Target: a mean nearest-neighbour distance of 2.005 Å for LaCoO3 (R-3c), within 0.001 Å. Variable: biaxial strain in the (0001) plane. Method: PBEsol in VASP. The available settings are limited to -1, -0.5, 0, +0.5 and +1 %.

Starting at 0 %, the calculation gives 2.010 Å. The last result was too high. Given that stretching a crystal usually moves its atoms apart, -1 % is chosen next. It yields 2.000 Å. The last two runs, joined by a straight line, put the target near -0.50 %. The run at -0.5 %, the closest setting available, gives 2.005 Å. The result lies within tolerance. Total: three runs.

The table gives every run in chronological order.

\begin{tabular}{lr}
\hline
strain (\%) & mean nearest-neighbour distance (Å) \\
\hline
0 & 2.010 \\
-1 & 2.000 \\
-0.5 & 2.005 \\
\hline
\end{tabular}